Matching a required band gap within crystals that contain magnesium

Among 8 crystals that contain magnesium, the aim is a band gap of 3.713 eV (tolerance 0.100 eV). Candidates are calculated one by one using revTPSS in VASP 6.6.1. The structures used here were obtained from an earlier relaxation with HSE06.

Known values of mean atomic mass for the candidates are as follows.

```
candidate   structure  mean atomic mass (u)
MgTe        NiAs type                    76
MgInAgSe3          Cm                    81
Mg2PN3         Cmc2_1                    20
MgCuAgSiS4        I-4                    44
MgGeS3            R-3                    39
Sr2MgSb2       Cmc2_1                    89
Mg6Te5Se         C2/m                    72
MgGeO3            R-3                    29
```

Among crystals that contain magnesium, previous calculations indicate that those with a higher mean atomic mass tend to have a smaller band gap. The search uses this trend. We start with Mg6Te5Se, which gives 0.754 eV. Too low: the next candidate needs a lower mean atomic mass. Mg2PN3, at 20 u, yields 3.732 eV. This crystal meets the target of 3.713 eV within the tolerance, so the search stops here.